Search over biaxial strain in its plane for a given mean nearest-neighbour distance of WSeS (single layer)

The question is which biaxial strain in its plane brings the mean nearest-neighbour distance of WSeS (single layer) to 2.4548 Å, with a tolerance of 0.0010 Å. It is answered with PET-OMat-S+D3(BJ) calculations in UPET. Only the following settings can be computed: -1, 0, +1 and +2 %.

A first run at −1 % yields 2.4491 Å.

So far the result is too low. It is known that stretching a crystal usually moves its atoms apart. This points to 0 % as the next setting, and it gives 2.4553 Å.

The result lies close enough to the target of 2.4548 Å, so no further run is needed.

The exact target of 2.4548 Å lies at about −0.08 % when interpolated between the runs.